**Searching crystals of two elements for a target maximum zone-centre phonon frequency without LO shift**

Using the unnamed code with HSE06, we calculate the maximum zone-centre phonon frequency without LO shift of 11 crystals of two elements one at a time, until one reaches 448.2 cm⁻¹ within 10.0 cm⁻¹.

For each candidate, the bulk modulus from earlier calculations is as follows.

```
candidate             bulk modulus (GPa)
Zn2Si (antifluorite)                  76
CoAg3 (Cu3Au type)                    96
Fe3As (P6_3/mmc)                     130
Au7Sn (Fm-3m)                        131
ZrPb2 (Cmcm)                          80
WSi2 (I4/mmm)                        241
Y2O3 (P-3m1)                         151
Cu7Ge (Fm-3m)                        128
In2Pd (antifluorite)                  86
Al3Rh (P6_3/mmc)                     150
Nb4W5 (P-3m1)                        259
```

Earlier results for crystals of two elements show that those with a higher bulk modulus mostly have a higher maximum zone-centre phonon frequency without LO shift. This guides the choice of candidates. A first run on In2Pd yields 148.7 cm⁻¹. Below target, so we choose a higher bulk modulus. WSi2 (241 GPa) gives 450.6 cm⁻¹. That matches the target of 448.2 cm⁻¹, and the search among crystals stops here.